In this example, the question is at which strain along [1-100] under uniaxial stress the Fermi velocity of MoN (NiAs type) reaches 6.64 ×10⁵ m/s, within 0.01 ×10⁵ m/s. To answer it, we run calculations with PBE in CP2K 2026.2. For this question, the allowed settings are -4.5, -3, -1.5 and 0 %. A run at any other setting is not possible.

As a first run, we take −1.5 %. This gives 6.84 ×10⁵ m/s.
This value is above the target, and one point alone does not show the direction to move. A second run at −4.5 % gives 6.64 ×10⁵ m/s.
We are now within the tolerance, which ends the search after two runs.